## Data on single layers that contain fluorine: selection by electron affinity

Sought: a crystal among 10 single layers that contain fluorine whose electron affinity is 6.87 eV, within 0.10 eV. The electron affinity is obtained with PBEsol in VASP 6.6.1, for one candidate at a time.

Listed below, for each candidate, is the mean nearest-neighbour distance as obtained in earlier calculations.

| candidate | mean nearest-neighbour distance (Å) |
|---|---|
| CdF2 | 2.2526 |
| BaSrI2F2 | 2.8323 |
| CuF2 | 1.9064 |
| BiSbN2F2 | 2.0761 |
| SrIF | 2.7863 |
| ZrF2 | 2.2386 |
| RbF | 2.7465 |
| BaIF | 2.9523 |
| Zr3Cl2F4 | 2.3127 |
| SrBiS2F | 2.5436 |

A trend known from earlier results for single layers that contain fluorine was used: a larger mean nearest-neighbour distance mostly goes with a smaller electron affinity.

1. First, Zr3Cl2F4 is calculated, giving an electron affinity of 2.91 eV.
2. A crystal with a smaller mean nearest-neighbour distance is required, as the last value is too low. CuF2, whose mean nearest-neighbour distance is 1.9064 Å, yields 6.83 eV.

The target 6.87 eV is thereby met, so this crystal was taken as the one looked for.